# A search among crystals that contain nickel for a given formation energy

Which of 14 crystals that contain nickel has a formation energy of −0.413 eV/atom, within 0.020 eV/atom? To find out, we calculate the formation energy of one candidate after another with MACE-MPA-0 in MACE. The following table lists the mean nearest-neighbour distance of each candidate, taken from earlier calculations.

```
candidate	mean nearest-neighbour distance (Å)
NiCuRu2 (P3m1)	2.5624
FeNi5PdRe (P4/mmm)	2.5570
Ni2PdSi3 (P4mm)	2.3603
YNiC2 (Amm2)	1.8405
Al4CoNi3Si4 (Cm)	2.3405
TiNiSi2 (Pmn2_1)	2.4259
CoNiRu2Si8 (P4mm)	2.3754
FeCo2Ni (P4/mmm)	2.5051
NiCu (P-3m1)	2.4981
ZnNiBi2 (P-3m1)	2.7000
Ni12Sn3Sb (Pmm2)	2.5627
Fe7Ni2 (P-31m)	2.5261
Fe3Co2Ni7 (Pmmm)	2.4915
CoNiGeS4 (Cm)	2.2324
```

Earlier results for crystals that contain nickel show that those with a larger mean nearest-neighbour distance mostly have a higher formation energy. This guides the choice of the next candidate. The search begins with FeNi5PdRe. Its calculated formation energy is 0.033 eV/atom. The result lies above the target. We therefore move to a smaller mean nearest-neighbour distance and calculate CoNiGeS4 (2.2324 Å), which yields −0.299 eV/atom. This is too high, so a crystal with a smaller mean nearest-neighbour distance is next: YNiC2, whose mean nearest-neighbour distance is 1.8405 Å. It gives −0.399 eV/atom. This crystal therefore meets the requirement, which completes the search.